A screen of crystals of space group P6_3/m for a chosen maximum zone-centre phonon frequency without LO shift

Here the aim was a maximum zone-centre phonon frequency without LO shift of 1040.8 cm⁻¹, within 40.0 cm⁻¹, among 10 crystals of space group P6_3/m. Each candidate was calculated in turn at the PBE level in VASP. Earlier calculations provide the mean nearest-neighbour distance for every candidate, as given below.

```
candidate  mean nearest-neighbour distance (Å)
Ge3N4                                    1.868
SiAs2O7                                  1.717
LaBr3                                    3.102
SiP2O7                                   1.555
LaCl3                                    2.957
Si3N4                                    1.744
Sn3N4                                    2.051
SiSb2O7                                  1.832
NaMo3S3                                  2.591
LaI3                                     3.292
```

The choice of the next candidate was based on earlier results for crystals of space group P6_3/m, in which a larger mean nearest-neighbour distance mostly accompanies a lower maximum zone-centre phonon frequency without LO shift. We began with Sn3N4, whose maximum zone-centre phonon frequency without LO shift comes out as 736.8 cm⁻¹. Being too low, the value calls for a smaller mean nearest-neighbour distance. For SiAs2O7, with 1.717 Å, the result is 1035.8 cm⁻¹. This crystal is therefore the one sought, and the search ended after two runs.